## Crystals of three elements: picking a crystal with the desired mean nearest-neighbour distance

Among 10 crystals of three elements, I looked for one with a mean nearest-neighbour distance of 1.9258 Å to within 0.0300 Å, running HSE06 in the unnamed plane-wave code on one candidate after the other.

Here is the mean atomic mass for all candidates, which was known beforehand.

```
candidate,mean atomic mass (u)
Nb2GaC (R3m),66.9
MgSiSb2 (I-42d),74.0
CuAgSn (R-3m),96.7
BeCu3S4 (P-43m),41.0
Al3NiRu2 (P4/mmm),57.0
TaVGe (P4/nmm),101.5
Al2NiCu (Heusler),44.1
TiVO4 (P2_12_12_1),27.1
Ga2PN (P4/mmm),46.1
Ta3WSi2 (Fmm2),130.5
```

For crystals of three elements, earlier results link a higher mean atomic mass to a larger mean nearest-neighbour distance in most cases. This is used to pick the next candidate.

1. Starting with TaVGe, the calculated mean nearest-neighbour distance is 2.5734 Å.
2. The result is above the target, so I moved to a crystal with a lower mean atomic mass, namely TiVO4 at 27.1 u. It gives 1.8161 Å.
3. A linear estimate from the last two points places the target near a mean atomic mass of 37.9 u. The nearest candidate left is BeCu3S4 (41.0 u), which gives 2.1382 Å.

The closest we got was 1.8161 Å for TiVO4. Based on the computed values and the rule the search followed, the mean atomic mass we are looking for should lie between 27.1 u and 41.0 u. There is no untried candidate in that range, so the search stops here.